# On the strain along [111] under uniaxial stress required for a given uniaxial stress of CdTe (zinc blende)

The task is to find the strain along [111] under uniaxial stress at which the uniaxial stress of CdTe (zinc blende) reaches 0.242 GPa, within 0.050 GPa. This is answered by calculations with r2SCAN+SOC in the unnamed plane-wave code. Calculations can be carried out only at the following settings: -1, -0.5, +0.5 and +1 %.

The search begins at +1 %, where the result is 0.514 GPa. The result so far is too high, and since more stretching needs more tensile stress, the setting -0.5 % is the appropriate next step. It gives -0.249 GPa. A linear estimate from the last two results places the target at about +0.47 %. The closest setting available, +0.5 %, gives 0.257 GPa. This lies within the tolerance of the target value, and no further runs are needed.